## The pressure at which HfTaNb2N4 (P2/m) attains a specified mean nearest-neighbour distance

This brief records a search for the pressure that brings the mean nearest-neighbour distance of HfTaNb2N4 (P2/m) to 2.204 Å, to within 0.001 Å, using PBE as implemented in VASP 6.6.1. Results can be obtained at 0, 2.5, 5, 7.5 and 10 GPa. Intermediate or additional settings are not available.

Starting at 10 GPa, the value obtained is 2.188 Å. At this stage the result is too low. It is known that pressure usually brings the atoms closer together. The search therefore moves to 5 GPa, where the value is 2.199 Å.

A straight line through the last two runs reaches the target at about 2.7 GPa. The nearest available setting, 2.5 GPa, gives 2.204 Å. The target of 2.204 Å is met at 2.5 GPa, with 2.204 Å. The search took three runs.